# Tuning the lattice parameter c of LaZn (CsCl type) by share of Zn replaced by Ag

Search for the share of Zn replaced by Ag that brings the lattice parameter c of LaZn (CsCl type) to 6.589 Å, within 0.003 Å. The values are calculated with r2SCAN in VASP 6.6.1. The set of possible settings is fixed. It consists of 0, 33.3, 66.7 and 100 %.

First run: 66.7 %, giving 6.583 Å. Too low. A single run cannot tell which way to go. The next run is at 0 %: 6.492 Å. The value moved away from the target. A run on the other side, at 100 %, gives 6.600 Å. The target of 6.589 Å sits between two neighbouring settings, 66.7 % and 100 %. Neither result is within the tolerance. The best available choice is 66.7 %, which gives 6.583 Å. A linear estimate places the target at about 78 %.

All runs are collected below. They appear in the order in which they were made.

```
share replaced (%),c (Å)
66.7,6.583
0,6.492
100,6.600
```